A search among crystals that contain titanium for a chosen density of states near the Fermi level

The task: among 14 crystals that contain titanium, find one with a density of states near the Fermi level of 0.203 states/eV per atom, within 0.040 states/eV per atom. Each candidate is calculated in turn with SCAN in VASP. Before these calculations, the crystal structures had been relaxed with another method, PBEsol.

Known beforehand is the mean atomic mass of each candidate:

| candidate | structure | mean atomic mass (u) |
|---|---|---|
| Ti4Au3Ir | P4/mmm | 121.82 |
| Ti4Cu3Ir | P4/mmm | 71.79 |
| ZrTi2WN4 | P2/m | 53.35 |
| TiAgPdSi | F-43m | 72.56 |
| Sc2TiAgN4 | P-6m2 | 37.71 |
| Ti4Ag3Ir | P4/mmm | 88.41 |
| Zr4TiN5 | R-3m | 48.28 |
| Ti2PbC | P6_3/mmc | 78.74 |
| TiCoTe4 | P2/m | 102.87 |
| ZrTiC2 | Pmmn | 40.78 |
| TiNbN2 | P4/mmm | 42.20 |
| Sr2TiNbO6 | P4/mmm | 41.20 |
| Ti2Co2NiSi4 | P3m1 | 42.74 |
| Ti2VCN2 | I4/mmm | 31.12 |

For crystals that contain titanium, earlier results help. When the mean atomic mass is higher, the density of states near the Fermi level is mostly higher as well. The choice follows this trend.

First up: Ti4Cu3Ir, with a density of states near the Fermi level of 1.121 states/eV per atom. Too high. We move to a lower mean atomic mass and pick Sc2TiAgN4 (37.71 u). The result is 0.166 states/eV per atom. The result matches 0.203 states/eV per atom within the tolerance. The search among the crystals stops here.